# Target volume per atom of YRu2Si2 (I4/mmm) and the corresponding pressure

We require the pressure that brings the volume per atom of YRu2Si2 (I4/mmm) to 16.20 Å³ (tolerance 0.06 Å³). Runs were made with GPAW 26.7.0 at the RPBE level. For this study, calculations are possible at 0, 4, 8 and 12 GPa and at no other setting.

The initial run was made at 0 GPa and gave 17.05 Å³. The result stands too high, and pressure lowers the volume per atom. On that basis 8 GPa is chosen next and gives 16.23 Å³. The search is complete after two runs: 8 GPa, with a value of 16.23 Å³.